It is to be determined at which biaxial strain in the (0001) plane the density of GeSnSe3S (P3m1) reaches 5.473 g/cm³, within 0.009 g/cm³. This is answered by calculations with r2SCAN+D3(BJ) in VASP. Runs are possible at the following settings only: -2.4, -1.6, -0.8 and 0 %.

A first calculation at -0.8 % yields 5.415 g/cm³. So far the result is too low. It is known that stretching a crystal usually lowers its density. The search is therefore moved to -1.6 %, and 5.473 g/cm³ is obtained. With this result inside the tolerance, the search is complete after two runs.